To see at which biaxial strain in the (0001) plane GeBi3SbS7 (P3m1) attains a minimum direct gap of 0.80 eV, within 0.01 eV, we run a sequence of calculations with r2SCAN in GPAW 26.7.0. The structures used here were not relaxed with the same method. They had been relaxed earlier with rev-vdW-DF2. We should keep in mind that runs can only be made at the following settings: -3, -2, -1 and 0 %.

A first run at 0 % yields 0.72 eV.

The first run used a setting at one end of the available range, and its value came out too low. Only settings on one side remain, so the next run uses −2 %. It gives 0.80 eV. This meets the target: at −2 % the value is 0.80 eV, after two runs in all.